Finding the share of In replaced by Ga that gives In2O3 (R-3c) a target band gap

The aim is to find the share of In replaced by Ga that brings the band gap of In2O3 (R-3c) to 2.72 eV, within 0.05 eV. Each run is an HSEsol calculation in VASP 6.6.1. The structures used here come from an earlier relaxation with PBEsol. For reference, the available settings are 0, 25, 50, 75 and 100 %, and no others.

At 75 %, the first calculation yields 3.78 eV.

This is too high. One run does not show which way to go, so a second run is made at 25 %. It gives 2.88 eV.

That was a step in the right direction, though too short. At 0 %, further along, the result is 2.61 eV.

The search stops here with no setting found. The target of 2.72 eV falls between the results for the neighbouring settings 0 % and 25 %, but both miss the tolerance. The closest result is 2.61 eV, for 0 %. Between them, a straight line reaches the target at about 10 %.

Each run mentioned above is listed here, from first to last.

\begin{tabular}{lr}
\hline
share replaced (\%) & band gap (eV) \\
\hline
75 & 3.78 \\
25 & 2.88 \\
0 & 2.61 \\
\hline
\end{tabular}